At which pressure does the volume per atom of LaZn (CsCl type) reach 23.5 Å³, within 0.1 Å³? I answer this with PBEsol calculations in VASP. I can only run the calculations at 0, 2, 4 and 6 GPa, so the answer must be picked from these settings.

I start at 0 GPa and get 25.1 Å³.

With the value too high, I look at what we know: pressure lowers the volume per atom. This points me to 4 GPa, and that run gives 23.5 Å³. This is within the tolerance of the target, so I stop here after two runs.